Which strain along [0001] under uniaxial stress gives AlAs (wurtzite) a maximum zone-centre phonon frequency without LO shift of 361 cm⁻¹, within 1 cm⁻¹, is determined here by calculations with PBEsol in VASP. Runs could be performed at -2, -1, 0, +1 and +2 % and at no other settings.

The first run, at 0 %, gives 357 cm⁻¹.

A second run at -2 % is needed, because the value is too low and one run does not reveal which way to move. It gives 365 cm⁻¹.

Drawing a straight line through the last two results puts the target near -1.0 %, so the next run is at -1 %, the closest setting available. It gives 361 cm⁻¹.

The result falls within the tolerance, which concluded the search.